### Adjusting biaxial strain in the (0001) plane to reach a set minimum direct gap for AlGaCu2O4 (P-3m1)

Calculations with PBEsol in VASP serve to determine the biaxial strain in the (0001) plane at which AlGaCu2O4 (P-3m1) reaches a minimum direct gap of 2.182 eV, within 0.004 eV. The accessible settings are limited to -3, -2, -1 and 0 %, and no intermediate values can be run.

A first run at 0 % yields 2.115 eV. With the first run at the end of the available range and its result too low, all remaining candidates lie on one side. -1 % is tried next and gives 2.153 eV. The last two runs, joined by a straight line, put the target near -1.8 %. -2 % is the closest available setting and gives 2.183 eV. That result lies within the tolerance, so the search stops here after three runs.

Listed in the following table are all runs, in the order they were made.

```
strain (%)  minimum direct gap (eV)
0                             2.115
-1                            2.153
-2                            2.183
```